The target is a density of 5.915 g/cm³ ± 0.010 g/cm³ for GaInFe2O6 (P-3m1). The biaxial strain in the (10-10) plane is varied and each setting is evaluated with PBE in VASP 6.6.1. Calculations are available only at the following settings: -1.5, -0.75, 0, +0.75 and +1.5 %.

The first run, at +0.75 %, gives 5.665 g/cm³. The result so far is too low. Given that stretching a crystal usually lowers its density, 0 % is chosen next and yields 5.704 g/cm³. Proceeding in the same direction to -1.5 % gives 5.947 g/cm³.

The target lies between the results at -1.5 % and 0 %. The intermediate setting -0.75 % gives 5.920 g/cm³. The target of 5.915 g/cm³ is thus reached within tolerance after four runs. Interpolating between the calculated points, 5.915 g/cm³ is reached at about -0.733 %.